The aim is to find the biaxial strain in the (100) plane that gives Mn2P2O7 (C2/m) a strain normal to the plane of −0.8 %, within 0.1 %. This is worked out with a series of calculations using AM05 in SIESTA. Only -1, -0.5, +0.5 and +1 % are available as settings for the runs.

To begin with, a run at −1 % gives 0.8 %. The value so far is too high. Since a crystal that is stretched in a plane usually gets thinner across it, the next setting to try is +0.5 %, which gives −0.4 %. The last two runs, joined by a straight line, reach the target at roughly +1.00 %. So the next run is at +1 %, the nearest setting available, giving −0.8 %. That is within the tolerance, so the search ends here after three runs.